Our search covers 9 crystals of space group P-62m that contain nitrogen. The target is a band gap of 3.7 eV with a tolerance of 0.1 eV. Each step is one calculation with LDA in CP2K. Before we begin, it helps to see what is known. Earlier calculations give the following volumes per atom for the candidates.

| candidate | volume per atom (Å³) |
|---|---|
| AlBN2 | 10.64 |
| InBN2 | 11.93 |
| AlGa2B3P3N3 | 14.45 |
| B6SbN5 | 10.51 |
| BSbN2 | 11.81 |
| B6AsN5 | 10.02 |
| GaB5N6 | 9.43 |
| InB5N6 | 9.78 |
| B6PN5 | 9.80 |

Earlier results for crystals of space group P-62m that contain nitrogen show that those with a larger volume per atom mostly have a smaller band gap. We use this to guide the choice. We start the search with InBN2 and obtain 0.9 eV. The value is below the target. We therefore choose GaB5N6, which has a smaller volume per atom of 9.43 Å³, and obtain 3.7 eV. That value is near enough to the target, and we stop here with this crystal.